## Crystals that contain niobium: which one has the wanted transverse speed of sound

The question is which of 14 crystals that contain niobium has a transverse speed of sound of 2.41 km/s, within 0.10 km/s. The transverse speed of sound is calculated with PET-MAD-S 1.6 in UPET, one candidate at a time. For reference, the table gives the volume per atom of all candidates. The numbers are from earlier calculations.

<table>
<tr><th>candidate</th><th>volume per atom (Å³)</th></tr>
<tr><td>TiNbRu2O8 (P2/m)</td><td>10.82</td></tr>
<tr><td>ZrHf2NbN4 (P-6m2)</td><td>11.41</td></tr>
<tr><td>TaNbAs2 (Pc)</td><td>17.47</td></tr>
<tr><td>TiNbSi4 (Amm2)</td><td>14.39</td></tr>
<tr><td>NbN (I4_1md)</td><td>10.91</td></tr>
<tr><td>NbAl2Ir (P4/mmm)</td><td>15.08</td></tr>
<tr><td>NbMo (CsCl type)</td><td>16.85</td></tr>
<tr><td>Hf2TiNbN4 (Imma)</td><td>10.92</td></tr>
<tr><td>Nb6AlSiC4 (P-6m2)</td><td>13.30</td></tr>
<tr><td>TiTaNbC3 (I4mm)</td><td>10.88</td></tr>
<tr><td>TaNb2AlW4 (P4/mmm)</td><td>16.54</td></tr>
<tr><td>Ti2Nb2C3N (I4/mmm)</td><td>10.65</td></tr>
<tr><td>Zr2TiNbN4 (C2/m)</td><td>11.15</td></tr>
<tr><td>Nb4Ru2CN (P-3m1)</td><td>13.75</td></tr>
</table>

For crystals that contain niobium, earlier data link volume per atom and transverse speed of sound in opposite directions. A larger volume per atom mostly comes with a lower transverse speed of sound. The search follows this link.

The first candidate is Zr2TiNbN4. Its transverse speed of sound comes out as 4.16 km/s. The value is too high. The next crystal, TaNb2AlW4, has a larger volume per atom of 16.54 Å³. The result is 2.47 km/s. The search is complete after two runs. This crystal meets the target.